The longitudinal speed of sound of crystals of three elements and the search for a wanted value

The aim of this search is to find which of 10 crystals of three elements has a longitudinal speed of sound of 7.47 km/s, within 0.20 km/s. The longitudinal speed of sound is calculated with PET-OMat-S in UPET for one candidate at a time.

Earlier calculations provide the mean nearest-neighbour distance of each candidate, and the table below summarises them.

| candidate | structure | mean nearest-neighbour distance (Å) |
|---|---|---|
| TiNbN2 | P2/m | 2.141 |
| Ni2CuMo | P-6m2 | 2.545 |
| MoSiGe | Fdd2 | 2.577 |
| VNi4Mo | C2/m | 2.518 |
| VFeSi | half-Heusler | 2.365 |
| VCoSi | half-Heusler | 2.347 |
| PdPtSi2 | P4/mmm | 2.655 |
| Zn3HgSe4 | P-4m2 | 2.518 |
| TiMoN2 | Cc | 2.132 |
| Zr5Al2C3 | R-3m | 2.443 |

The choice was guided by a trend seen in earlier results for crystals of three elements, namely that a larger mean nearest-neighbour distance mostly comes with a lower longitudinal speed of sound.

Starting with TiMoN2, the calculated longitudinal speed of sound is 8.18 km/s. With the result too high, TiNbN2 is chosen next for its larger mean nearest-neighbour distance of 2.141 Å. It gives 7.95 km/s. The value exceeds the target, and the search therefore moves to a larger mean nearest-neighbour distance. For VCoSi, with a mean nearest-neighbour distance of 2.347 Å, the result is 7.44 km/s. This crystal is therefore the one that was sought, found after three runs.